Isotropic strain needed to reach a target width of the top valence band in TlBr (CsCl type)

At which isotropic strain does the width of the top valence band of TlBr (CsCl type) reach 1.68 eV, within 0.03 eV? This is answered here by calculations with PBE in the unnamed code. The data set covers the settings -3, -2.5, -2, -1, -0.5, 0, +0.5, +1, +1.5, +2 and +3 % and no others.

The first run, at +1 %, gives 1.54 eV. The value falls short of the target, but from one run the direction cannot be known. A second run at +1.5 % gives 1.48 eV. A linear estimate from the last two results puts the target near -0.17 %. We run the closest available setting, 0 %, and obtain 1.68 eV. This is close enough to 1.68 eV to stop, after three runs in total.

The following table gathers the runs from the text above, kept in the order in which they were done.

```
strain (%)  top valence band width (eV)
1                                  1.54
1.5                                1.48
0                                  1.68
```